Calculations with r2SCAN, run in VASP 6.6.1, were set up to find the pressure at which the maximum atomic spin moment of FeW (Cmmm) reached 2.42 μB, give or take 0.01 μB. Only a fixed set of settings was available for the simulations: 0, 5, 10 and 15 GPa.

The initial run was made at 0 GPa and gave 2.52 μB.

An extreme setting opened the search and produced a value above the target. The next step therefore went the only way left, to 10 GPa, where the result was 2.42 μB.

With that, the target of 2.42 μB was met, and the search stopped.